We want to find which of 14 films that contain selenium has an electron affinity of 4.52 eV, within 0.05 eV. We calculate the electron affinity for one candidate at a time with LDA in CP2K. We first relax all structures with PBEsol and then carry out the calculations on them.

Earlier calculations supply the band gap for all candidates, and I list them here.

```
candidate,crystal structure,film,band gap (eV)
Pb2TeSe(110),Pmc2_1,16.1 Å,0.3
SnPb4Se5(110),I4/mmm,12.1 Å,0.6
Zn3Cd2Se2S3(11-20),R3m,4.0 Å,2.5
InCuSe2(110),I-42d,8.2 Å,0.6
GeSn2Te2Se(11-20),P3m1,6.4 Å,0.3
SnPb2Se3(11-20),P-3m1,4.3 Å,1.1
MnHgTeSe(11-20),P3m1,8.8 Å,0.2
Zn4CdSe5(11-20),R3m,4.0 Å,2.3
Tl2BiSbSe4(010),C2/m,4.2 Å,1.4
Pb3Te2Se(10-10),P-3m1,11.6 Å,0.3
ZnCd3Se4(11-20),P3m1,10.5 Å,1.4
Zr3Se2O4(100),–,"8 Å, Se at the surface",0.5
Pb5Te2Se3(100),C2/m,12.7 Å,0.9
Ge3TeSeS(010),Cm,4.0 Å,1.0
```

Among films that contain selenium, a larger band gap mostly goes with a smaller electron affinity, according to earlier results. This guides which candidate I pick next.

1. Our first calculation treats SnPb2Se3(11-20) and gives an electron affinity of 3.71 eV.
2. Since the last value is too low, the next candidate is Pb2TeSe(110), with a smaller band gap of 0.3 eV. We obtain 4.53 eV.

This matches 4.52 eV within the tolerance, so the search ends here after two runs.